The aim is to find the share of Ga replaced by Al that brings the density of Ga5InAs6 (P3m1) to 4.3 g/cm³, within 0.1 g/cm³. Each run is a PBEsol calculation in GPAW 26.7.0. For reference, the available settings are 0, 20, 60, 80 and 100 %, and no others.

A first run is made at 20 %. The result is 5.1 g/cm³. This is too high. One run does not show which way to go, so a second run is made at 60 %. It gives 4.6 g/cm³. A linear estimate from the last two runs puts the target near 84 %. The closest setting that can be used is 80 %, and it gives 4.3 g/cm³. That is close enough to the target of 4.3 g/cm³, and the search stops here.